Strain along [010] under uniaxial stress required for a target density in GeSn (Imm2)

GeSn (Imm2): the strain along [010] under uniaxial stress is sought at which the density equals 5.507 g/cm³ within 0.005 g/cm³. Runs use PBEsol in GPAW. Runs are available only at -2, -1, 0, +1 and +2 %.

The first run, at 0 %, gives 5.561 g/cm³. The result so far is too high, and stretching a crystal usually lowers its density. This points to +1 %, which gives 5.535 g/cm³. A straight line through the last two runs reaches the target at about +2.1 %. The nearest available setting, +2 %, gives 5.510 g/cm³. The target was 5.507 g/cm³. This result is within tolerance, and the search stops here.

The following table lists each of the runs above in the order in which they were carried out.

| strain (%) | density (g/cm³) |
|---|---|
| 0 | 5.561 |
| 1 | 5.535 |
| 2 | 5.510 |